This search goes through 10 point defects in crystals that contain tin to find one with a change in volume per atom of −3.58 %, within 0.20 %. The change in volume per atom is calculated for one candidate at a time, using HSEsol in the unnamed plane-wave code.

The table below lists the distance to the site's neighbours for each candidate, as found in earlier calculations.

```
candidate      crystal structure                      defect  mean distance to neighbours (Å)
CoSn2                     I4/mcm  Pb-doped, cell of 24 atoms                            3.119
Ti5Sn3                  P6_3/mcm  Sb-doped, cell of 32 atoms                            2.875
Ag2HgSnTe2Se2               Fmm2  Bi-doped, cell of 32 atoms                            2.902
Sn                       diamond                    3.12% Fe                            2.630
AuSn                   NiAs type                    12.5% Si                            2.619
Ga4SnSb2Te                 I-42m  Se-doped, cell of 32 atoms                            2.590
ZnSnF6                       R-3  Ga-doped, cell of 32 atoms                            1.888
SnS2                       Fd-3m  Re-doped, cell of 24 atoms                            2.409
In3Au4Sn3                   P3m1  Ag-doped, cell of 30 atoms                            2.831
Cu2AuPd6Sn3                 Pmmm                      25% Ga                            2.798
```

The choice is guided by a trend seen in earlier results for point defects in crystals that contain tin: the ones with a larger distance to the site's neighbours mostly have a larger change in volume per atom.

1. The first candidate, Sb-doped Ti5Sn3, gives −0.11 %.
2. To bring the value down, we choose a crystal with a smaller distance to the site's neighbours, namely Re-doped SnS2 (2.409 Å). The result is −1.07 %.
3. That is too high. The next candidate, Ga-doped ZnSnF6, has a smaller distance to the site's neighbours (1.888 Å) and gives −3.65 %.

This is close enough to the target of −3.58 %, so the search ends with this crystal after three runs.